Which of 8 crystals of two elements has a maximum lasting d-shell moment of 2.6 μB, within 0.1 μB? The maximum lasting d-shell moment is calculated with PBEsol+DMFT in w2dynamics, one candidate at a time. The structures used here come from a prior relaxation with PBEsol. The calculations assume a paramagnet at 600 K.

Previous calculations provide the following maximum instantaneous d-shell moment for the candidates.

| candidate | structure | max. instantaneous moment of a d shell (μB) |
|---|---|---|
| CoCu | Amm2 | 1.66 |
| Mn2C | I4/mcm | 2.00 |
| MnAu5 | Cmmm | 3.97 |
| NiAg | P4/mmm | 1.00 |
| FeCu7 | Fm-3m | 2.57 |
| CrNi5 | Cmmm | 2.58 |
| Nb2S5 | C2/m | 1.65 |
| FePd3 | Cu3Au type | 3.10 |

The choice of the next candidate follows a trend from earlier results for crystals of two elements: where the maximum instantaneous d-shell moment is larger, the maximum lasting d-shell moment is mostly larger as well.

For Mn2C, the first candidate, the maximum lasting d-shell moment is 0.5 μB.

Since the value is below the target, the search moves to a larger maximum instantaneous d-shell moment. FePd3, at 3.10 μB, yields 3.0 μB.

Linear estimate from the last two results: a maximum instantaneous d-shell moment of about 2.92 μB. The closest remaining candidate is CrNi5, at 2.58 μB. Result: 1.6 μB.

Total: three runs. Expected maximum instantaneous d-shell moment of the wanted crystal, from the data and the guiding rule: 2.58 μB to 3.10 μB. No untried candidate lies within these bounds, so the search closes here. The closest result was that of FePd3, with 3.0 μB.